**The share of V replaced by Cr at which TaVC2 (P-6) reaches a chosen mean nearest-neighbour distance**

The question was at which share of V replaced by Cr the mean nearest-neighbour distance of TaVC2 (P-6) comes to 2.0276 Å, within 0.0030 Å. I answered it by calculations with PET-OMat-S in UPET. Only the settings 0, 33.3, 66.7 and 100 % can be run, and no values in between.

A first run at 66.7 % gave a value of 2.0126 Å. Since the value was too low and the direction was not yet known, I made a second run at 0 %, obtaining 2.0630 Å. Drawing a straight line through the last two results, one arrives at about 47 %. The closest setting available is 33.3 %, and it gave 2.0265 Å. As this is within the tolerance, no further runs were needed. The search took three runs in total.